Which of 12 crystals that contain selenium has a mean nearest-neighbour distance of 2.681 Å, within 0.020 Å? Mean nearest-neighbour distance is calculated for one candidate at a time with RPBE+D3 in VASP.

The candidates and their known mean atomic mass:

| candidate | mean atomic mass (u) |
|---|---|
| Al2TeSe (R3m) | 65.13 |
| Hg4SeS3 (P-43m) | 122.19 |
| Hg4Se3S (P-43m) | 133.92 |
| Mg2Zn4Te3Se3 (P3m1) | 77.49 |
| CdSe (wurtzite) | 95.69 |
| Cu2ZnSnSe4 (I-4) | 78.38 |
| Ga2TeSe (R3m) | 86.50 |
| Hg2SeS (P-4m2) | 128.05 |
| Bi2SeS2 (P2/m) | 112.21 |
| BiSbTe2Se (R3m) | 132.98 |
| AlGaIn2Se6 (P-6m2) | 80.02 |
| KLiH2Se2 (P-4m2) | 34.33 |

Among crystals that contain selenium, a higher mean atomic mass has mostly gone with a larger mean nearest-neighbour distance in earlier results, and the search uses this.

For Bi2SeS2, the first candidate, the calculation gives 2.820 Å. Above target. A candidate with a lower mean atomic mass is taken: CdSe, mean atomic mass = 95.69 u, giving 2.667 Å. This crystal is the one that was looked for.